Strain along [010] under uniaxial stress as a means of setting the mean nearest-neighbour distance of ZrTiN2 (C2/m)

The aim is to find, by calculation with PBEsol in VASP 6.6.1, the strain along [010] under uniaxial stress for which the mean nearest-neighbour distance of ZrTiN2 (C2/m) equals 2.155 Å within 0.001 Å. Calculations are available at -0.8, 0, +0.8 and +1.6 % and at no other settings.

The search opens with a run at 0 %, which gives 2.152 Å.

With the current result too low, the next step follows from the fact that stretching a crystal usually moves its atoms apart. That step is +0.8 %, and its value is 2.155 Å. That is close enough to the target of 2.155 Å, so no further run is needed.